## Selection from crystals that contain zinc by formation energy

To find which of 11 crystals that contain zinc reaches a formation energy of -0.549 eV/atom within 0.030 eV/atom, the formation energy is calculated for one candidate after another with PBEsol in the unnamed plane-wave code.

Earlier calculations give the volume per atom of each candidate:

```
candidate              volume per atom (Å³)
Zn3HgTe4 (P6_3mc)                    29.409
Sr2ZnMoO6 (I4/m)                     12.246
Zn3PbTe4 (P-43m)                     32.142
Zn5Te4Se (R3m)                       26.778
Zn2CdHgSe2S2 (Pm)                    23.588
Mg2ZnHgS4 (P4mm)                     17.981
Zn3Ga3Sb2AsS3 (Cm)                   22.985
Zn3CdSe2S2 (P3m1)                    22.098
ZnPbSe2 (R-3m)                       22.955
MgZnSn (half-Heusler)                21.436
MgZn3SeS3 (P3m1)                     20.803
```

Trend from earlier results, limited to crystals that contain zinc: larger volume per atom, mostly higher formation energy. Candidates are picked accordingly.

1. The search starts with Zn3CdSe2S2, which gives -0.692 eV/atom.
2. Since the value is below the target, a candidate with a larger volume per atom follows: Zn2CdHgSe2S2, at 23.588 Å³. Result: -0.539 eV/atom.

This is the crystal that was looked for, after two runs.